# Solution: picking one of the films with (11-20) faces with a set electron affinity

The task is to find, among 12 films with (11-20) faces, one with an electron affinity of 1.945 eV within 0.080 eV. Each candidate is calculated in turn with HSEsol in the unnamed plane-wave code. The crystal structures were relaxed beforehand with another method, PBEsol.

Given data: the band gap of every candidate, taken from earlier calculations.

```
candidate,crystal structure,film,band gap (eV)
GaAlN2(11-20),R3m,7.8 Å,3.1
YAlO3(11-20),R-3c,10.5 Å,5.7
ScZnAlO4(11-20),R3m,8.0 Å,4.7
CuScO2(11-20),P6_3/mmc,8.0 Å,3.4
In2TlP3(11-20),P3m1,4.2 Å,2.2
Ga5As3P2(11-20),R3m,7.9 Å,1.6
Mg3ZnO4(11-20),R-3m,6.0 Å,3.0
InAgO2(11-20),R-3m,4.9 Å,1.8
AlInSbAs(11-20),P3m1,10.8 Å,1.5
Ga2In3As2P3(11-20),R3m,8.2 Å,1.7
Mg2Zn2CdS5(11-20),R3m,3.9 Å,3.6
Mg2Zn3S5(11-20),R3m,7.7 Å,3.9
```

For films with (11-20) faces, earlier results suggest that a larger band gap mostly comes with a smaller electron affinity. The candidates are picked with this in mind.

1. For ScZnAlO4(11-20), the first candidate, the calculation gives 2.228 eV.
2. To bring the value down, YAlO3(11-20) is taken next, since its band gap is larger (5.7 eV). The result is 1.979 eV.

The search therefore ends here, after two runs, with the crystal that reaches 1.945 eV.